### Shear strain between [11-20] and [1-100] as a control parameter for the mean nearest-neighbour distance of TaPI (P-6m2)

Calculations with r2SCAN+D3(BJ) in VASP are used to locate the shear strain between [11-20] and [1-100] at which TaPI (P-6m2) has a mean nearest-neighbour distance of 2.6166 Å, within 0.0007 Å. Calculations are available only at 0, +1.5, +3 and +4.5 %.

Beginning at 0 %, the calculation returns 2.6209 Å. A value that is too high at the extreme setting of the range leaves only one direction open. The search continued with +1.5 % and obtained 2.6162 Å. The result is close enough to 2.6166 Å to lie within the tolerance, so the search stops here.